This search runs through 14 crystals of three elements one at a time, calculating the effective hole mass with TPSS in Quantum ESPRESSO, until one gives 1.650 mₑ within 0.060 mₑ. Structural relaxation was done in advance, with PBEsol. From earlier calculations, the minimum direct gap is known for each candidate. The values are:

| candidate | minimum direct gap (eV) |
|---|---|
| BaClF (P4/nmm) | 5.65 |
| CaHF (half-Heusler) | 5.61 |
| HfSiC2 (Cm) | 0.89 |
| ScAl3N4 (P3m1) | 3.15 |
| SrHF (half-Heusler) | 5.29 |
| Li2P2C (I4/mmm) | 1.02 |
| Zr3Si3N8 (R3) | 2.59 |
| KLaS2 (R-3m) | 3.00 |
| BaBrF (P4/nmm) | 4.96 |
| MgHF (half-Heusler) | 4.83 |
| ZrSiC2 (P6_3mc) | 0.88 |
| RbBr2F (P4/mmm) | 1.91 |
| ZrPCl (P-4m2) | 0.84 |
| Cs3I2Br (C2/m) | 4.37 |

The choice of the next candidate follows a trend from earlier results for crystals of three elements: where the minimum direct gap is larger, the effective hole mass is mostly larger as well. Run 1: ZrSiC2, with an effective hole mass of 0.741 mₑ. Too low. A crystal with a larger minimum direct gap is chosen, RbBr2F (1.91 eV), and gives 1.682 mₑ. This crystal is the one sought, and the search stops after two runs.